We seek, among 14 films that contain nitrogen, a crystal with an ionisation energy of 7.03 eV to within 0.10 eV. Each candidate is calculated in turn with r2SCAN, using VASP. For each of the candidates, the mean nearest-neighbour distance has been determined in previous calculations. The values are as follows.

```
candidate,crystal structure,film,mean nearest-neighbour distance (Å)
Ti2N2O(010),Cc,10.2 Å,1.8823
Si2N2O(110),Cmc2_1,4.7 Å,1.6272
Sc3AlInN5(010),Imm2,4.5 Å,2.1373
CaLiN(010),Pnma,7.3 Å,2.0650
ZrBN2Cl(100),I-4m2,5.9 Å,1.7433
Al2PN(100),P-4m2,16.0 Å,2.0488
ScAlN2(010),Cm,5.1 Å,1.8838
KCSN(010),Pbcm,16.4 Å,1.7202
CuSi2N3(110),Cmc2_1,9.5 Å,1.7309
Sc3In2N5(010),Immm,9.1 Å,2.2351
AlB3P2N2(010),Cm,4.6 Å,1.6523
Sc3InN4(100),I4/mmm,11.3 Å,2.2221
GaInAsN(11-20),P3m1,3.8 Å,2.0306
BaCSNCl(010),P2_1/m,7.0 Å,1.9692
```

Earlier results for films that contain nitrogen show that those with a larger mean nearest-neighbour distance mostly have a lower ionisation energy. This guides the choice among the candidates.

A first calculation, for Sc3InN4(100), gives 4.11 eV. The value is below the target, and the next candidate is therefore AlB3P2N2(010), whose mean nearest-neighbour distance of 1.6523 Å is smaller. Its result is 5.50 eV. To raise the result, a crystal with a smaller mean nearest-neighbour distance is chosen, namely Si2N2O(110) at 1.6272 Å, and it yields 7.00 eV. With this value inside the tolerance, the crystal in question has been found.